Screening crystals of space group Pmn2_1 that contain nitrogen for a given band gap

Among 8 crystals of space group Pmn2_1 that contain nitrogen, we look for a band gap of 4.262 eV within 0.100 eV, calculating one candidate after another with HSE06@PBE in GPAW. The crystal structures had been relaxed with PBEsol before these calculations.

The following table gives the known mean atomic mass for all candidates.

| candidate | mean atomic mass (u) |
|---|---|
| Al3InN4 | 31.5 |
| Ga3InN4 | 47.5 |
| GaAlN2 | 31.2 |
| InAlN2 | 42.5 |
| AlBN2 | 16.5 |
| GaInN2 | 53.1 |
| Zn3WN4 | 54.5 |
| Zn3TeN4 | 47.5 |

Earlier results for crystals of space group Pmn2_1 that contain nitrogen show that those with a higher mean atomic mass mostly have a smaller band gap. This guides the choice of candidates. The first result, for AlBN2, is 5.560 eV. The result exceeds the target. We move to a higher mean atomic mass and take GaAlN2 (31.2 u), which yields 4.282 eV. The result is close enough to 4.262 eV, and this crystal completes the search.